## Target Debye temperature in elemental crystals

Which of 14 elemental crystals has a Debye temperature of 212 K within 10 K? Candidates calculated in turn with PET-MAD-S 1.6 using UPET. From earlier calculations, mean nearest-neighbour distance is already available for each candidate:

| candidate | structure | mean nearest-neighbour distance (Å) |
|---|---|---|
| Zr | hcp | 3.20 |
| Mg | fcc | 3.19 |
| S | Pm-3m | 2.57 |
| As | Pm-3m | 2.71 |
| Pd | hcp | 2.75 |
| Li | R-3m | 3.09 |
| Sb | Pm-3m | 3.08 |
| Rh | fcc | 2.69 |
| Y | fcc | 3.61 |
| Mg | hcp | 3.17 |
| Al | hcp | 2.82 |
| Sb | bcc | 3.27 |
| Ti | P6/mmm | 2.71 |
| Ru | fcc | 2.68 |

The choice of candidates relies on earlier results for elemental crystals, in which a larger mean nearest-neighbour distance has mostly come with a lower Debye temperature.

Start with Mg (hcp): 398 K. Above target, so larger mean nearest-neighbour distance next: Y, mean nearest-neighbour distance 3.61 Å, gives 205 K. Accepted as the crystal looked for. Total: two runs.